## Search over biaxial strain in the (11-20) plane for a target minimum direct gap in Zn6Cd2Se3S5 (P3m1)

The objective was a minimum direct gap of 0.71 eV (tolerance 0.01 eV) for Zn6Cd2Se3S5 (P3m1), adjusted through the biaxial strain in the (11-20) plane. Runs were done in VASP 6.6.1 with PBEsol. Only the settings 0, +0.5, +1 and +1.5 % were available for runs.

The starting point was 0 %. The result was 0.77 eV.
The search started from an end setting, where the value was found to be too high. This left settings on one side only. +0.5 % followed and yielded 0.71 eV.
The result met the target of 0.71 eV within the tolerance, so no further runs were made.